The task is to identify, from 16 crystals that contain phosphorus, a crystal whose minimum direct gap equals 3.637 eV within 0.300 eV. I proceed candidate by candidate, calculating the minimum direct gap with PBEsol in VASP.

The table below gives the volume per atom for each candidate, as obtained in earlier calculations.

```
candidate	volume per atom (Å³)
Al3BAs2P2 (P3m1)	19.4
CsNa2P (Heusler)	26.5
FeP4 (C2/c)	14.2
Pb2P2S7 (C2)	23.9
Li4PC2N3 (Amm2)	14.4
B3AsP2 (Pmm2)	12.2
AlGa3AsP3 (Cm)	20.8
KCdP (P4/nmm)	25.0
AlGaAsP (Pmc2_1)	21.5
K2Zr2Au2PN3 (Fmm2)	23.8
Al4As3P (I-42m)	22.3
KZnP (P-6m2)	23.8
GaAsP2Se6 (P2_1)	23.7
BiPO4 (I4_1/a)	11.7
BPO4 (P3_121)	9.7
BPO4 (I-4)	10.7
```

For crystals that contain phosphorus, previous results indicate that the minimum direct gap is mostly smaller when the volume per atom is larger. This tells me which candidate to take next.

1. I began with CsNa2P, for which the minimum direct gap comes out as 0.954 eV.
2. The result is below the target. Moving to a smaller volume per atom, I took Al3BAs2P2, at 19.4 Å³, which gives 0.584 eV.
3. The result for Al3BAs2P2 does not follow the rule of thumb and lies further from the target. The volume per atom is therefore not the only factor, and I continue. As the value is too low, I went on to BiPO4, whose volume per atom of 11.7 Å³ is smaller. The calculation gives 3.696 eV.

With this, I have found the crystal sought. The search took three runs.